Finding a suitable formation energy among crystals of space group Cmmm

This page records a search among 9 crystals of space group Cmmm for a formation energy of −1.72 eV/atom (tolerance 0.09 eV/atom). Each candidate was calculated individually with LDA as implemented in CP2K.

Values of the mean nearest-neighbour distance from earlier calculations are available for all candidates and are shown in the table.

| candidate | mean nearest-neighbour distance (Å) |
|---|---|
| ZrTi2O | 2.11 |
| Al8Ni6CuAg | 2.46 |
| Mg2SnPbS4 | 2.74 |
| Y2MgNiCu | 2.68 |
| ZnAl | 2.59 |
| TiSnO4 | 1.96 |
| GaAlN2 | 1.88 |
| TiGeO4 | 1.89 |
| TiSiO4 | 1.81 |

In earlier results for crystals of space group Cmmm, crystals with a larger mean nearest-neighbour distance have mostly shown a higher formation energy. This observation is used to choose among the candidates.

The first candidate is TiSnO4, whose formation energy comes out as −2.61 eV/atom. As the result falls short of the target, the search moves to a larger mean nearest-neighbour distance. The next candidate, ZrTi2O (2.11 Å), yields −1.68 eV/atom. Since the value is within the tolerance, this crystal is identified as the one sought, and no further candidates need to be examined.